# Searching crystals that contain ruthenium for a target maximum zone-centre phonon frequency without LO shift

The task is to find, among 14 crystals that contain ruthenium, a crystal whose maximum zone-centre phonon frequency without LO shift is 743.91 cm⁻¹ within 10.00 cm⁻¹. Calculations with PBE in VASP 6.6.1 treat one candidate after another. The candidates and their known mean atomic masses are as follows.

```
candidate  structure  mean atomic mass (u)
PtRu4         I4/mmm                119.87
Ru2AsP        Pmc2_1                 77.01
TaCoRu2       P4/mmm                110.51
ZrRuSi2       P4/mmm                 62.12
RuWO4           Cmmm                 58.15
LaRu3Si2      P6/mmm                 83.05
Ru2W           P-3m1                128.66
MnCoNiRu        Pmmm                 68.41
TaPtRu2      Heusler                144.54
ZrRu3C         Pm-3m                 81.29
NiRu2      CdI2 type                 86.94
LiGa2Ru      Heusler                 61.86
RuBiO3           R3c                 71.61
TiTaRu2       P4/mmm                107.74
```

For crystals that contain ruthenium, previous calculations show a trend: as the mean atomic mass rises, the maximum zone-centre phonon frequency without LO shift mostly falls. A higher mean atomic mass therefore suggests a lower maximum zone-centre phonon frequency without LO shift.

1. The first candidate is PtRu4, with a maximum zone-centre phonon frequency without LO shift of 231.77 cm⁻¹.
2. The last value is too low. A lower mean atomic mass points to RuWO4, at 58.15 u, which gives 738.33 cm⁻¹.

This crystal is therefore the one sought, and the search ends after two runs.